Question: which of the 16 films with (100) faces has a minimum direct gap of 0.91 eV, within 0.10 eV? The minimum direct gap is calculated with PBE in VASP, one candidate at a time. The mean nearest-neighbour distance of each candidate is known from earlier calculations:

| candidate | crystal structure | film | mean nearest-neighbour distance (Å) |
|---|---|---|---|
| Mg3PN(100) | Pnma | 8.9 Å | 2.17 |
| SiO2(100) | I4_1/amd | 5.3 Å | 1.69 |
| Ti2O3(100) | Pnma | 3.9 Å | 1.96 |
| HfTiO4(100) | Pmma | 7.8 Å | 1.93 |
| YSc2Al2N5(100) | C2/m | 9.2 Å | 2.00 |
| GaIn2P3(100) | I-4m2 | 4.1 Å | 2.42 |
| Na2ZnSnSb2(100) | – | 9 Å, Sn at the surface | 2.94 |
| Al2Ga3As3P2(100) | Imm2 | 6.0 Å | 2.40 |
| Cd3Hg2Te4Se(100) | I-4m2 | 4.6 Å | 2.74 |
| Ag3BrCl2(100) | Immm | 6.0 Å | 2.74 |
| CsNa2BO3(100) | Pmmn | 11.7 Å | 1.88 |
| In5Sb3As2(100) | I-4m2 | 9.2 Å | 2.75 |
| AlGaO3(100) | C2/m | 17.7 Å | 1.86 |
| Al3Ga2InSb6(100) | C2 | 6.7 Å | 2.70 |
| AlIn2Sb3(100) | I-4m2 | 4.6 Å | 2.75 |
| Cs2SnCl6(100) | Fm-3m | 11.4 Å | 2.74 |

In earlier results for films with (100) faces, the minimum direct gap is mostly smaller where the mean nearest-neighbour distance is larger. This is used to select among the candidates.

1. Run 1, CsNa2BO3(100): 2.27 eV.
2. The result exceeds the target. Next: Al2Ga3As3P2(100), whose mean nearest-neighbour distance is larger (2.40 Å). Result: 0.67 eV.
3. Too low, so a crystal with a smaller mean nearest-neighbour distance is next: Mg3PN(100), with mean nearest-neighbour distance 2.17 Å. It gives 0.98 eV.

The result matches the target 0.91 eV, so this is the crystal looked for. The search stops after three runs.